### ScInN2 (P4/mmm): mean nearest-neighbour distance against pressure

Task: find the pressure at which the mean nearest-neighbour distance of ScInN2 (P4/mmm) reaches 2.298 Å, within 0.001 Å. Calculations with PBE in VASP 6.6.1. Runs are available only at 0, 1.5, 3 and 4.5 GPa.

Start at 0 GPa. Result: 2.302 Å. 3 GPa was chosen next because pressure usually brings the atoms closer together and the value so far is too high. It gives 2.290 Å. Estimate by straight line: 1.0 GPa. Next run at 1.5 GPa: 2.296 Å. No setting meets the tolerance. 0 GPa and 1.5 GPa are neighbouring settings and the target of 2.298 Å lies between their results, but neither is close enough. Closest: 1.5 GPa, at 2.296 Å. Linear interpolation between the two reaches the target at about 1.0 GPa.